Goal: among 11 crystals of space group Imm2 that contain selenium, a crystal with a lattice parameter a of 3.5338 Å (within 0.0100 Å). Each candidate was run singly with r2SCAN+rVV10 in VASP 6.6.1. The mean atomic mass of each candidate was already known:

| candidate | mean atomic mass (u) |
|---|---|
| TiMo3Se8 | 81 |
| WMoSn2Se8 | 96 |
| VMo3Se8 | 81 |
| Cd3Te2Se | 112 |
| WMo3Se8 | 92 |
| Nb2WMoSe8 | 91 |
| WMo3Se2S6 | 68 |
| TaW3Se8 | 114 |
| TaMo3Se8 | 92 |
| Ta2WMoSe8 | 106 |
| ReMo3Se8 | 92 |

Among crystals of space group Imm2 that contain selenium, a higher mean atomic mass had mostly gone with a larger lattice parameter a in earlier results. The search was steered by this.

The first crystal calculated was WMo3Se2S6, with a result of 3.2095 Å.

Too low, so a crystal with a higher mean atomic mass was taken next: TiMo3Se8 (mean atomic mass 81 u). It gave 3.3406 Å.

Linear estimate from the last two results: target at a mean atomic mass of about 100 u. Closest remaining candidate was WMoSn2Se8 (96 u). Result: 3.5339 Å.

That matched the target of 3.5338 Å within the tolerance, and the search among crystals stopped here.